The question was which of 10 crystals of space group P-43m has a bulk modulus of 44.34 GPa, within 4.00 GPa. We calculated the bulk modulus for one candidate at a time with SevenNet-l3i5 in SevenNet.

From earlier calculations we had the following values of volume per atom for the candidates.

```
candidate  volume per atom (Å³)
MnCoS                     13.03
Ga4P3N                    18.14
SiSn3C4                   14.71
Mn3BeSe4                  23.90
CdPtPb                    24.82
Si3Sn5                    29.57
Hf4H7O                     9.53
In4AsP3                   27.21
Pt4Si5Ge3                 16.78
Be3CdTe4                  26.23
```

Earlier results for crystals of space group P-43m showed that those with a larger volume per atom mostly have a lower bulk modulus. This guided the choice of candidates. For In4AsP3, the first candidate, the result was 56.96 GPa. The value was above the target. We moved to a larger volume per atom and took Si3Sn5 (29.57 Å³), which gave 47.02 GPa. This was the crystal we were looking for, so the search ended after two runs.